The task is to find, among 10 crystals of three elements, one whose density is 7.87 g/cm³, within 0.20 g/cm³. I calculate candidates one by one with SevenNet-0 in SevenNet.

The table below lists the mean atomic mass of each candidate, which is already known.

```
candidate,structure,mean atomic mass (u)
LaCo2B2,I4/mmm,55.7
CsPbF3,Amm2,79.4
CoNiAs2,Pnnm,66.9
Ru8SiGe3,P-6m2,87.9
HfVSi4,Amm2,57.0
Ba3V2O7,I4/mmm,52.2
HfMo2O8,C2/c,45.3
TiNbO4,Cmmm,34.1
Si6GeSn,R3m,45.0
Si3PbO8,C2,35.0
```

Among crystals of three elements, a higher mean atomic mass mostly goes with a higher density, according to earlier results. That guides which candidate I try.

Si3PbO8 goes first, at 3.59 g/cm³.

Since the result lies below the target, I pick CoNiAs2, whose mean atomic mass is higher at 66.9 u. It gives 7.94 g/cm³.

That is within the tolerance, so this is the crystal the search was for.